**Which of the crystals that contain palladium has the wanted transverse speed of sound**

Which of these 12 crystals that contain palladium has a transverse speed of sound of 2.83 km/s, within 0.05 km/s? I answered this with MACE-MPA-0 calculations in MACE 0.3.16, one candidate after another.

Each candidate is listed with its mean atomic mass, known beforehand.

```
candidate	structure	mean atomic mass (u)
FePdAs2Se2	P2_1	78.3
Zr3Al3Cu2Pd	P-62m	65.3
PdTe2	Pa-3	120.5
HfPd	CsCl type	142.5
Al2CoPd6	Cm	83.5
Co3Pd	P-6m2	70.8
MnFePdSi	F-43m	61.3
FeAuPd6	P4/mmm	111.4
InAuPdSn	P3m1	134.2
Pd8Mo	I4/mmm	105.3
Sc4PdPt3Sb4	P-43m	113.2
AlCd2Pd	Pm	89.6
```

Among crystals that contain palladium, a higher mean atomic mass has mostly gone with a lower transverse speed of sound in earlier results, so I let that guide which candidate to try. I start with AlCd2Pd, which gives 1.63 km/s. The result is too low. Next is Zr3Al3Cu2Pd, whose mean atomic mass is lower at 65.3 u, and it gives 2.92 km/s. Drawing a straight line through the two most recent results, the target corresponds to a mean atomic mass of roughly 67.0 u. Of the candidates left, Co3Pd (70.8 u) is nearest, and its result is 3.00 km/s. The rule of thumb fails for Co3Pd: the result moved away from the target. Clearly the mean atomic mass is not all that matters. I keep searching. To bring the value down I go to a higher mean atomic mass: FePdAs2Se2 at 78.3 u gives 2.82 km/s. This is the crystal I was looking for.